The 9 candidates are crystals of space group I4/mmm, and the aim is a mean nearest-neighbour distance of 2.51 Å within 0.03 Å. Calculations use HSE06 in the unnamed code, one candidate per run.

For guidance, the already known mean atomic mass of every candidate is tabulated below.

```
candidate  mean atomic mass (u)
Hf2N2O                     80.2
V7Ir                       68.6
Pt3Mo                     170.3
Ca2SiO4                    24.6
Ti2Cu                      53.1
V2Sn                       73.5
TaPt2                     190.4
La2BiO2                   103.8
V7Cu                       52.5
```

The choice was guided by earlier results for crystals of space group I4/mmm: where the mean atomic mass is higher, the mean nearest-neighbour distance is mostly larger as well.

1. For V2Sn, taken first, the mean nearest-neighbour distance is 2.61 Å.
2. The value lies above the target. A lower mean atomic mass is therefore sought, and Ti2Cu, at 53.1 u, gives 2.71 Å.
3. The rule of thumb fails for Ti2Cu: its result lies further from the target. The mean atomic mass therefore does not decide alone. More candidates follow. To bring the result down, Ca2SiO4 is calculated next, with a lower mean atomic mass of 24.6 u. It gives 1.94 Å.
4. From a straight line through the two latest results, a mean atomic mass of about 45.7 u is expected to meet the target. V7Cu, with 52.5 u, is nearest among the remaining ones. Result: 2.51 Å.

This crystal is the one sought, and the search ends.